Which share of Te replaced by S gives Zn2TeSe (P2) the wanted maximum zone-centre vibration frequency

I looked for the share of Te replaced by S that brings the maximum zone-centre vibration frequency of Zn2TeSe (P2) to 297.7 cm⁻¹, within 5.0 cm⁻¹, using PBEsol in the unnamed code and trying one setting after another. Bear in mind that the calculations can be set up at 0, 33.3, 66.7 and 100 % and at no other settings.

I started at 33.3 % and got 280.6 cm⁻¹. Since the result was too low and one point alone gives no direction, I added a run at 100 %, which came out at 324.6 cm⁻¹. From a linear estimate based on the last two runs, the target should lie near 59 %, so I went to the nearest available setting, 66.7 %, and got 295.6 cm⁻¹. Since this lies within the tolerance, the search was complete after three runs.

All of the runs described so far are listed below, from first to last.

| share replaced (%) | max. vibration at Γ (cm⁻¹) |
|---|---|
| 33.3 | 280.6 |
| 100 | 324.6 |
| 66.7 | 295.6 |